Among 13 crystals of two elements, we look for a longitudinal speed of sound of 3.07 km/s, allowing a tolerance of 0.20 km/s. The longitudinal speed of sound is computed with PBE in the unnamed code, one candidate at a time.

The following table gives the mean atomic mass, which is known for all candidates.

```
candidate           mean atomic mass (u)
LiCl (rock salt)                      21
Fe4C (Pm-3m)                          47
Mn2Pd (P-3m1)                         72
NiRu5 (Pmn2_1)                        94
BaTe (rock salt)                     132
OsO3 (ReO3 type)                      60
SiC (P-6m2)                           20
VSi2 (P6_422)                         36
LuIn3 (Cu3Au type)                   130
LuAl3 (Cu3Au type)                    64
AlRh (R-3m)                           65
Ge3P4 (P6_3/m)                        49
LiMg (CsCl type)                      16
```

Among crystals of two elements, a higher mean atomic mass has mostly gone together with a lower longitudinal speed of sound in earlier results, and the choice of candidates is guided by this.

For LiMg, the first candidate, the longitudinal speed of sound comes out as 6.13 km/s. This is too high, so a crystal with a higher mean atomic mass comes next: LuAl3, whose mean atomic mass is 64 u. It gives 5.33 km/s. Since the result is too high, the next candidate should have a higher mean atomic mass. We choose NiRu5, with 94 u, and obtain 6.48 km/s. The result for NiRu5 moved away from the target, against the rule of thumb, so the mean atomic mass is not all that counts. The search continues. Since the result is too high, the next candidate should have a higher mean atomic mass. We choose BaTe, with 132 u, and obtain 3.19 km/s. No further crystals need to be examined, since this one meets the target within the tolerance.